### Search over biaxial strain in its plane for a chosen band gap of GeSb2Te4 (single layer)

Calculations with PBEsol in VASP 6.6.1 are used to find the biaxial strain in its plane at which GeSb2Te4 (single layer) has a band gap of 0.44 eV, within 0.02 eV. Calculations can be performed at -2, -1, 0, +1 and +2 % only.

The search starts at 0 %, where the result is 0.35 eV. With one result too low and no direction known, the next run goes to +1 %. It gives 0.26 eV.

The linear estimate from the last two runs is about -1.0 %. The run at -1 %, the closest available setting, gives 0.41 eV. The result moved toward the target but fell short, so the next run is at -2 %, further on. It gives 0.49 eV. Between -2 % and -1 % the result passes the target of 0.44 eV, but both values stay outside the tolerance and no further setting is available. The best result is 0.41 eV, at -1 %. A straight line through the two results reaches the target at about -1.4 %.